## Screening crystals that contain aluminium for a chosen volume per atom

Runs with vdW-DF3-opt2 in Quantum ESPRESSO are used to find a crystal with a volume per atom of 24.933 Å³, within 0.600 Å³. There are 11 crystals that contain aluminium to choose from, and they are calculated one at a time.

Each candidate appears below with its known mean atomic mass.

```
candidate            mean atomic mass (u)
AlBiO3 (R3c)                        56.79
AlB2 (P6/mmm)                       16.20
Zn2AlCu5 (I4/mmm)                   59.43
Zn3Al3Sb2AsSe3 (Cm)                 69.37
TaAl3 (I4/mmm)                      65.47
AlN (P4_2/mnm)                      20.49
AlAgHg2Se4 (I-42m)                 106.49
ScAl2B3N6 (P31m)                    17.95
Ba6AlGaO10 (I-42m)                  60.04
AlIn2P3 (Imm2)                      58.26
AlAgS2 (P3m1)                       49.74
```

Among crystals that contain aluminium, a higher mean atomic mass mostly goes with a larger volume per atom. The search uses this to pick candidates.

The search starts with Ba6AlGaO10. The result is 17.056 Å³. The result is too low. So the search turns to a higher mean atomic mass. The choice is AlAgHg2Se4, at 106.49 u. Its result is 26.896 Å³. The target is lower than this. A lower mean atomic mass is needed. Zn3Al3Sb2AsSe3, with 69.37 u, yields 25.140 Å³. This value is close enough to the target. No further crystal is checked.